Our target is a band gap of 2.05 eV for HfSnO4 (P-4m2), within 0.01 eV. We vary the pressure and calculate each setting with PBEsol in GPAW. Here the calculation accepts only a few settings, namely 0, 3, 6, 9 and 12 GPa.

A first calculation at 0 GPa gives 1.87 eV. Our first choice is the setting at one end of the range, and the result is too low. Only one side is left to search. We continue with 6 GPa, which gives 1.98 eV. The last two runs, joined by a straight line, put the target at about 9.8 GPa. We take 9 GPa as the nearest setting and find 2.03 eV. That brings us closer without reaching the target. We go further, to 12 GPa, which gives 2.08 eV. Settings 9 GPa and 12 GPa are neighbours, and their results bracket 2.05 eV. Neither result is close enough. We report 9 GPa as the closest, at 2.03 eV, and a linear interpolation puts the target near 10.2 GPa.